**Searching films with (11-20) faces that contain phosphorus for a target work function**

Which of 10 films with (11-20) faces that contain phosphorus has a work function of 3.49 eV, within 0.07 eV? We calculate the work function with PBEsol in VASP 6.6.1, one candidate at a time.

The table lists the mean nearest-neighbour distance of every candidate, taken from earlier calculations.

| candidate | crystal structure | film | mean nearest-neighbour distance (Å) |
|---|---|---|---|
| CaMn2P2(11-20) | P-3m1 | 3.7 Å | 2.34 |
| CdSnAsP(11-20) | R3m | 6.4 Å | 2.51 |
| Cs2TiPCl(11-20) | P-6m2 | 8.5 Å | 2.98 |
| Al4GaSb2P3(11-20) | R3m | 6.1 Å | 2.44 |
| ZnPbPN(11-20) | P3m1 | 5.7 Å | 2.10 |
| MoP(11-20) | WC type | 4.8 Å | 2.40 |
| CdGeP2(11-20) | R3m | 6.0 Å | 2.33 |
| InSb2P3(11-20) | P-6m2 | 4.6 Å | 2.57 |
| BeSiP2(11-20) | R3m | 5.4 Å | 2.15 |
| Fe2Ni2AsP(11-20) | R-3m | 3.7 Å | 2.21 |

The choice follows a trend seen in earlier results for films with (11-20) faces that contain phosphorus. Those with a larger mean nearest-neighbour distance mostly have a smaller work function.

The candidate BeSiP2(11-20) goes first and gives 5.57 eV.

That is too high, so the next candidate has a larger mean nearest-neighbour distance: InSb2P3(11-20), at 2.57 Å. It gives 4.66 eV.

The result exceeds the target. We move to a larger mean nearest-neighbour distance and pick Cs2TiPCl(11-20) (2.98 Å), which gives 1.97 eV.

After three runs, no candidate remains in the expected range. Judging by the results and the rule behind the search, the wanted crystal should have a mean nearest-neighbour distance between 2.57 Å and 2.98 Å. No untried crystal lies there. The closest result comes from InSb2P3(11-20), with 4.66 eV.